For ZnGa2CdCu2S6 (P1), the band gap depends on biaxial strain in the (001) plane. Which value gives 0.523 eV, within 0.009 eV? BEEF-vdW calculations in VASP 6.6.1 decide. The structures were relaxed beforehand with HSE06, a different method. The choice of settings is fixed. Calculations can be done at -2.4, -1.2, 0, +1.2 and +2.4 %, and at no other values.

We start at +1.2 %. The result is 0.461 eV. That is too low. One run does not show which way to go. So a second run follows at 0 %. It gives 0.518 eV. Close enough. The target of 0.523 eV is reached, and the search ends after two runs.